# Screening films that contain sulfur for a target electron affinity

Among 9 films that contain sulfur, one is wanted with an electron affinity of 3.9 eV, give or take 0.1 eV. The electron affinity comes from LDA calculations in PySCF 2.15.1, run for one candidate at a time. The crystal structures were relaxed with r2SCAN before these calculations. The table below lists the band gap of each candidate, taken from earlier calculations.

| candidate | crystal structure | film | band gap (eV) |
|---|---|---|---|
| Pb3Se2S(001) | Immm | 12.8 Å | 0.831 |
| Pb7SeS6(100) | C2/m | 8.6 Å | 0.552 |
| Pb5SeS4(100) | C2/m | 18.5 Å | 0.536 |
| HfSnS4(110) | Imma | 5.1 Å | 0.973 |
| Ag2S(100) | P4_32_12 | 4.5 Å | 0.430 |
| KBiS2(11-20) | R-3m | 8.2 Å | 1.877 |
| In4CdSb4S(11-20) | R3m | 4.5 Å | 1.191 |
| Pb2SeS(100) | P4/nmm | 6.4 Å | 0.656 |
| K4HfCS6(010) | Imm2 | 5.7 Å | 1.888 |

In earlier results for films that contain sulfur, the ones with a larger band gap mostly had a smaller electron affinity. This serves as a guide for the search. A first calculation for KBiS2(11-20) yields an electron affinity of 2.7 eV. The value falls short, so the search turns to In4CdSb4S(11-20), whose band gap is smaller at 1.191 eV. Its result is 3.9 eV. This is the crystal that was being looked for, so the search ends here.